## Tuning the density of CuSn (NiAs type) by pressure

The pressure is sought at which the density of CuSn (NiAs type) comes to 7.79 g/cm³, within 0.04 g/cm³. The density is calculated with SevenNet-0 in SevenNet. Restriction: the setting is limited to 0, 3, 6 and 9 GPa.

Run 1 (3 GPa): 8.11 g/cm³. Result so far: too high. Known relation: pressure raises the density. Next setting accordingly: 0 GPa. Value: 7.81 g/cm³. This is within the tolerance, and the search ends.